We want the pressure at which MgH2 (rutile) has a lattice parameter a of 4.4270 Å, to within 0.0100 Å. The runs below use rev-vdW-DF2 in CP2K. Only the settings 0, 2.5, 5 and 7.5 GPa can be used here, so any value in between has to be judged from these runs.

Starting at 0 GPa, we obtain 4.5150 Å.

The current value is too high, and pressure usually shortens the lattice parameters. This points to 5 GPa as the next setting. The run gives 4.3529 Å.

From a linear estimate through the last two points, the target should be reached at roughly 2.7 GPa. Running at the nearest setting, 2.5 GPa, gives 4.4271 Å.

This is acceptably close to the target of 4.4270 Å, so the search is complete.